# Which strain along [010] under uniaxial stress brings ZrHf2TiO8 (Pm) to the wanted uniaxial stress

The question was at which strain along [010] under uniaxial stress the uniaxial stress of ZrHf2TiO8 (Pm) reaches 2.97 GPa, within 0.30 GPa. I answered it with PET-MAD-S 1.6 calculations in UPET. Keep in mind that the calculations can only be done at -1.6, -0.8, +0.8 and +1.6 %.

First I tried -0.8 % and got -1.70 GPa. With the current value too low, and given that more stretching needs more tensile stress, the sensible next step was +0.8 %. It produced 1.60 GPa. From a linear estimate through the last two runs, the target should be at about +1.46 %. At +1.6 %, the nearest available setting, the result was 3.17 GPa. Since that falls inside the tolerance, no further runs were needed. In total it took three runs.

I have put every run mentioned above into the table below, listed in the order they were carried out.

```
strain (%)  uniaxial stress (GPa)
-0.8                        -1.70
0.8                          1.60
1.6                          3.17
```